# Selection from crystals of four elements by maximum zone-centre phonon frequency without LO shift

The maximum zone-centre phonon frequency without LO shift is calculated with SevenNet-0 in SevenNet for one candidate at a time, until one of 11 crystals of four elements gives 781.0 cm⁻¹ within 30.0 cm⁻¹. Each candidate is listed below together with its known mean atomic mass.

```
candidate,structure,mean atomic mass (u)
ZrHfCo4Si4,C2/m,62
AlCuAgPt,F-43m,98
CaHgC2O6,R-3,36
Zr2HfSn3O9,Cmmm,57
SrTi2SnO6,Fm-3m,40
Nb2CrCN2,Imm2,46
Al2Tl2SO3,R-3m,68
RbGaCuN2,P-4m2,49
Y2Al3BN6,Cm,29
HfTi2Pb3O9,Cmmm,69
MnCo9PdPt,P3m1,74
```

For crystals of four elements, earlier calculations indicate that the maximum zone-centre phonon frequency without LO shift is mostly lower where the mean atomic mass is higher. Candidates are selected with this in mind. A maximum zone-centre phonon frequency without LO shift of 252.7 cm⁻¹ is obtained for MnCo9PdPt, the first candidate. This is too low, so a crystal with a lower mean atomic mass is taken next: SrTi2SnO6, with 40 u. It gives 788.6 cm⁻¹. The search among the crystals ends here, since this one fulfils the condition.